Calculations with HSE06@PBE in GPAW, made for one candidate at a time, are used to identify which of 10 films that contain thallium has an ionisation energy of 5.8 eV, within 0.1 eV. The calculations start from structures previously relaxed with PBEsol.

The following table lists the band gap of each candidate, known from earlier calculations.

```
candidate,crystal structure,film,band gap (eV)
YTlBr4(010),Cmmm,5.2 Å,4.4
In2Tl3I5(110),–,"15 Å, In at the surface",1.4
TlBiTeSe(11-20),R3m,4.4 Å,1.8
RbTlO(100),P4/nmm,7.6 Å,1.4
TlBr(110),rock salt,13.9 Å,3.1
CsTlICl(110),P4mm,6.8 Å,4.0
KTlCl2(10-10),P-3m1,11.2 Å,4.6
RbTlTe(010),Pnma,7.7 Å,1.6
NaTlF2(11-20),R-3m,7.0 Å,4.1
InTlSe2(101),I4/mcm,5.2 Å,2.1
```

Previous results show a trend within films that contain thallium: a larger band gap mostly goes with a higher ionisation energy. The search uses this to choose.

First in line is YTlBr4(010). Its calculated ionisation energy is 7.1 eV. Since the result exceeds the target, the next candidate is TlBr(110), with a smaller band gap of 3.1 eV. Its result is 5.8 eV. In total two runs were needed to find the crystal that was looked for.